**Finding the share of N replaced by C that gives YScGa4N6 (Cm) a chosen lattice parameter b**

This search uses SevenNet-l3i5 in SevenNet 0.13.0 to find the share of N replaced by C at which YScGa4N6 (Cm) reaches a lattice parameter b of 10.33 Å within 0.01 Å. Keep in mind that the search is limited to the settings 0, 5.56, 8.33 and 16.67 %, because runs can only be carried out at these.

At 0 %, the starting point, the calculation yields 10.12 Å. With the starting setting at one extreme and its result too low, the remaining options all lay in one direction. Following that direction, 8.33 % was run next and gave 10.21 Å. The last two runs define a straight line, and it meets the target at about 19.4 %. Since 16.67 % is the nearest setting we can use, we run there and find 10.33 Å. That is close enough to the target of 10.33 Å, and no further runs were needed. In total the search took three runs.

All runs mentioned so far appear below, listed in the order they were made.

| share replaced (%) | b (Å) |
|---|---|
| 0 | 10.12 |
| 8.33 | 10.21 |
| 16.67 | 10.33 |